At which share of Se replaced by S does the volume per atom of BiSbTeSe2 (P2/m) reach 26.2 Å³, within 0.1 Å³? This was determined by LDA calculations in CP2K. The setting may take the values 0, 25, 50, 75 and 100 % and no others.

The first run, at 75 %, gives 26.8 Å³.

This is above the target. Since a single run does not show which direction to take, a second run is made at 100 %, giving 26.2 Å³. This result is close enough to the target, within the stated tolerance, and the search ends at this point.